**Target mean nearest-neighbour distance for Ti2CuS4 (spinel): search over the biaxial strain in the (001) plane**

It is to be determined at which biaxial strain in the (001) plane a mean nearest-neighbour distance of 2.3284 Å ± 0.0010 Å is obtained for Ti2CuS4 (spinel). MACE-MPA-0 calculations are run in MACE for this. Only the settings -2, -1, 0, +1 and +2 % can be used for the runs.

At 0 %, a value of 2.3179 Å is found in the first run. Because stretching a crystal usually moves its atoms apart, a value that is too low indicates on which side the next setting should lie. The setting +1 % was taken and yielded 2.3227 Å. Linear estimation from the last two runs points to about +2.2 %, so +2 % is used as the nearest setting. This yields 2.3287 Å. With 2.3287 Å at +2 %, the target is reached. The search took three runs.